## The uniaxial stress of CdTe (zinc blende) as a function of strain along [001] under uniaxial stress: locating the target

The question for CdTe (zinc blende) is at which strain along [001] under uniaxial stress its uniaxial stress reaches 0.25 GPa, within 0.02 GPa. We are answering it with r2SCAN calculations in VASP. The available settings are -1, -0.5, +0.5 and +1 %, and nothing in between can be run.

Starting from -0.5 %, we get -0.12 GPa.

So far the result is too low. Since more stretching needs more tensile stress, we moved to +1 % next, and that gave 0.24 GPa. That is within the tolerance, so the search ends here after two runs.